At which thickness of a film with (10-10) faces does PdTe (NiAs type) have a work function of 4.740 eV, within 0.007 eV? To be answered by PBEsol calculations in GPAW. Runs are available only at 3.6, 7.2, 10.8 and 14.4 Å.

At 3.6 Å: 4.676 eV. Result of the first run is below the target. That run already sat at the limit of the range, so the search can only move one way. 7.2 Å gives 4.737 eV. This is within the tolerance around the target of 4.740 eV, so the search ends here after two runs.